Among 11 crystals that contain strontium, one with a transverse speed of sound of 2.0 km/s, within 0.1 km/s, is sought. The transverse speed of sound is obtained with SevenNet-l3i5+D3(BJ) in SevenNet 0.13.0, one candidate per run. Each candidate's mean atomic mass is known beforehand and is given in the table below.

```
candidate    structure  mean atomic mass (u)
Ba3SrCl4F4        I4mm                    60
SrMg3O4          Pm-3m                    28
Sr2Ca2BiSbO       I4mm                    86
BaSrHfTiO6        Pmm2                    55
Sr4SeS3          Pm-3m                    66
Sr2NbAlO6       P4/mmm                    39
BaSr3Cl4F4        I4mm                    51
SrCaHf2O6         Imm2                    58
SrSnO2          P2_1/c                    60
BaSrTiSnO6         I-4                    49
Sr4Se3S          Pm-3m                    77
```

The candidates are crystals that contain strontium. For such crystals that contain strontium, earlier results link a higher mean atomic mass with a lower transverse speed of sound in most cases. The choice relies on this link. Sr4SeS3 is calculated first and gives 2.6 km/s. Since the value is above the target, a crystal with a higher mean atomic mass is chosen next. This is Sr4Se3S (77 u), which gives 2.3 km/s. Above target. Next is Sr2Ca2BiSbO, chosen for its higher mean atomic mass (86 u), with the result 2.0 km/s. This crystal meets the target, which ends the search.